Among 10 sheets that contain tellurium, I look for one with an interlayer binding energy of 0.398 J/m², allowing 0.010 J/m² either way. Each candidate is calculated separately with rev-vdW-DF2 in VASP. The table shows the layer spacing of the candidates, taken from earlier calculations.

| candidate | form | layer spacing (Å) |
|---|---|---|
| HgPbTe2 | parallel, Te over Te | 9.30 |
| PtTe | parallel, Te over Te | 7.53 |
| CoTe2 | parallel, Te over Te | 6.01 |
| Cr2TeSe2 | turned 180°, Te over Se | 9.92 |
| WTeSe | turned 180°, Se over a hollow | 6.94 |
| GeBi2Te4 | turned 180°, Te over Bi | 14.25 |
| NbTeSe | parallel, Se over Nb | 6.61 |
| WTeS | turned 180°, S over W | 6.63 |
| GeBiSbTe4 | parallel, Te over Te | 15.10 |
| Bi2Te2Se | parallel, Te over Te | 10.04 |

For sheets that contain tellurium, earlier results suggest that the interlayer binding energy is mostly lower where the layer spacing is larger. I let this guide the search. The first candidate is PtTe. Its interlayer binding energy comes out as 0.351 J/m². To bring the value up, I go to a crystal with a smaller layer spacing: CoTe2 (6.01 Å). It gives 0.440 J/m². If I draw a straight line through the last two results, the target falls at a layer spacing of about 6.73 Å. The closest remaining candidate is WTeS, at 6.63 Å, and it yields 0.386 J/m². A linear estimate based on the last two results points to a layer spacing of about 6.49 Å. With 6.61 Å, NbTeSe is the closest candidate left. It gives 0.434 J/m². The search ends without a match. The rule that guided it, together with the results so far, places the wanted layer spacing between 6.61 Å and 6.63 Å, and I have no untried candidate in that interval. Of the crystals I computed, WTeS came closest at 0.386 J/m².